Solution: a crystal among crystals that contain oxygen with a set minimum direct gap

We search 12 crystals that contain oxygen for a minimum direct gap of 5.59 eV, allowing 0.20 eV. The candidates are calculated one after another with PBE+D3(BJ), using VASP 6.6.1. The geometry of each crystal was taken from a previous relaxation with PBE. Each candidate's mean atomic mass is already available, as the table shows.

```json
[
  {"candidate": "RbLuSO (R3m)", "mean atomic mass (u)": 77.12},
  {"candidate": "BiPO5 (Cc)", "mean atomic mass (u)": 45.71},
  {"candidate": "SbPO5 (Cc)", "mean atomic mass (u)": 33.25},
  {"candidate": "AsPO5 (Cc)", "mean atomic mass (u)": 26.56},
  {"candidate": "SiGeO4 (P2_1/c)", "mean atomic mass (u)": 27.45},
  {"candidate": "SiO2 (P6_222)", "mean atomic mass (u)": 20.03},
  {"candidate": "ZnSnO3 (C2/m)", "mean atomic mass (u)": 46.42},
  {"candidate": "SiO2 (Cc)", "mean atomic mass (u)": 20.03},
  {"candidate": "SnSiO4 (I4_1/amd)", "mean atomic mass (u)": 35.13},
  {"candidate": "SiGeO4 (P2_1)", "mean atomic mass (u)": 27.45},
  {"candidate": "GeSn3O8 (Immm)", "mean atomic mass (u)": 46.40},
  {"candidate": "RbPH2O4 (P2_1/m)", "mean atomic mass (u)": 22.81}
]
```

Earlier results for crystals that contain oxygen show that those with a higher mean atomic mass mostly have a smaller minimum direct gap. This guides the choice.

1. The search starts with SnSiO4, which gives 1.93 eV.
2. Since the value is too low, we choose SiO2 (P6_222), whose mean atomic mass is lower, at 20.03 u. Its result is 5.73 eV.

This crystal meets the target of 5.59 eV within the tolerance, so it is the one we wanted.